For Al2GaInN4 (Cm), I look for the biaxial strain in the (001) plane that brings the band gap to 2.916 eV, with a tolerance of 0.010 eV. Each run is an HSE06@PBE calculation in GPAW. The crystal structures used here had already been relaxed with PBEsol. For this question, I am limited to -2, -1, 0, +1 and +2 %.

A run at +2 % comes first, and it yields 2.755 eV. At the extreme setting I started from, the result was too low. With just one direction left open, +1 % is next, and it gives 2.888 eV. I am moving the right way but have not arrived yet. The next run, at -1 %, gives 2.944 eV. A linear estimate based on the last two runs gives about 0.0 %. Since 0 % is the nearest setting available, I run it and find 2.917 eV. That is close enough to the target of 2.916 eV, and I stop after four runs.